Using SIESTA with PBEsol+D3(BJ), candidates from 10 crystals of three elements are calculated one by one until one has a band gap of 1.1 eV within 0.1 eV. Known values of the formation energy, from earlier calculations, for each candidate:

```
candidate	structure	formation energy (eV/atom)
In2SeS	Cm	-0.5383
Ga2InSb3	Imm2	-0.0429
Ca3As2O8	R-3m	-2.3173
Zn7Se3S4	R3m	-0.7415
RbLaF4	R-3m	-3.8759
CdZnS2	R3m	-0.7412
Al2PN	P3m1	-0.7738
In7As3P4	Cm	-0.1316
Cd2HgS3	P3m1	-0.5700
Na5Li3Te4	P-43m	-0.9268
```

For crystals of three elements, a higher formation energy has mostly gone with a smaller band gap in earlier results. The choice is guided by that.

A first calculation, for CdZnS2, returns 1.5 eV. Since the result exceeds the target, In2SeS follows, with a higher formation energy of -0.5383 eV/atom, and yields 0.5 eV. Too low. Turning to a lower formation energy, the next candidate is Cd2HgS3 (-0.5700 eV/atom), which gives 0.6 eV. Between -0.7412 eV/atom and -0.5700 eV/atom is where the formation energy of the wanted crystal should lie, judging by the results so far and the rule used for the search. No untried candidate lies in that range, so the search ends without a result. The closest value, 1.5 eV, belongs to CdZnS2.